### A search among films that contain germanium for a target ionisation energy

The question considered here is which of 14 films that contain germanium reaches an ionisation energy of 4.457 eV to within 0.100 eV. Calculations in VASP 6.6.1 with r2SCAN address it, candidate by candidate. The calculations were performed on crystal structures that had first been relaxed with PBEsol.

The following table lists the band gap of the candidates, taken from earlier calculations.

| candidate | crystal structure | film | band gap (eV) |
|---|---|---|---|
| Si3GeSn2(100) | Imm2 | 8.2 Å, H-capped | 1.112 |
| GeSe2(110) | I-42d | 10.2 Å | 1.666 |
| SiGe2Cl(001) | – | 10 Å, H-capped, Cl at the surface | 1.037 |
| K3AuGe4(100) | Pmmn | 6.6 Å | 1.064 |
| SiGeN2O(010) | Cm | 7.5 Å | 2.108 |
| SiGe(110) | zinc blende | 7.9 Å, H-capped | 1.485 |
| SiGeO4(001) | P2_1/c | 9.3 Å | 3.290 |
| GeO2(100) | P4_32_12 | 10.0 Å | 3.740 |
| ZrGeO4(100) | I-4m2 | 7.6 Å | 3.361 |
| Cu2GeSe3(010) | Cc | 11.8 Å | 0.319 |
| SiGe2(11-20) | P3m1 | 5.9 Å, H-capped | 1.764 |
| Sc2GeS4(100) | I-4m2 | 7.8 Å | 0.815 |
| Sc2GeTe3Se(010) | Imm2 | 8.7 Å | 0.415 |
| SiGeSn(100) | C2/m | 12.4 Å, H-capped | 0.686 |

As earlier results for films that contain germanium show, those with a larger band gap mostly have a higher ionisation energy as well, and this relationship informs the order in which candidates are examined.

The search begins with Sc2GeS4(100), for which the calculation gives 4.722 eV. Since the result exceeds the target, the next candidate is chosen with a smaller band gap. This is SiGeSn(100), with a band gap of 0.686 eV, and its calculation yields 4.527 eV. The deviation from the target lies within the tolerance. This crystal is accordingly the one sought, found after two runs.